### Which of the crystals of three elements has the wanted minimum direct gap: work so far

Which of the 12 crystals of three elements reaches a minimum direct gap of 5.153 eV, within 0.200 eV? We answer this by calculating candidates one at a time with PBE+D3(BJ) in GPAW.

The table below lists the formation energy of each candidate, taken from earlier calculations.

| candidate | formation energy (eV/atom) |
|---|---|
| HfTiCl8 (P2) | −1.82 |
| Mo4Se7S (R3m) | −0.72 |
| Mo2TeS3 (P2_1/m) | −0.81 |
| AlHO2 (Cmc2_1) | −2.32 |
| ZrSeS (P2_1/m) | −1.52 |
| B4AsN3 (P-6m2) | 0.26 |
| GaAgBr4 (C2/m) | −0.80 |
| Sn5SeS9 (Cm) | −0.53 |
| Si3As2O9 (P6_3/m) | −2.13 |
| VOF3 (P4_1) | −2.55 |
| W2Te3Se (P3m1) | −0.18 |
| Hg2SiO4 (Fddd) | −1.37 |

For crystals of three elements, previous results suggest that the formation energy and the minimum direct gap tend to move in opposite directions: a higher formation energy mostly means a smaller minimum direct gap. The search makes use of this. Our first calculation was for AlHO2. Its minimum direct gap is 5.523 eV. The target lies lower, so we went to a crystal with a higher formation energy: Si3As2O9, at −2.13 eV/atom, which gives 5.021 eV. This crystal meets the target within the tolerance, so no further candidates were needed after two runs.